The biaxial strain in its plane required for a given minimum direct gap of NbIBrO (single layer)

Calculations with PBEsol in Quantum ESPRESSO are used to find the biaxial strain in its plane at which the minimum direct gap of NbIBrO (single layer) comes to 0.920 eV, allowing a deviation of 0.007 eV. The available settings are restricted to -0.75, 0, +0.75 and +1.5 %, and no intermediate values can be computed.

A first calculation at −0.75 % yields 0.843 eV. A value that is too low at the extreme setting used first confines the search to one side. Accordingly, the next run is made at +0.75 % and gives 0.920 eV. The result is thus close enough to the target, and the search is complete after two runs.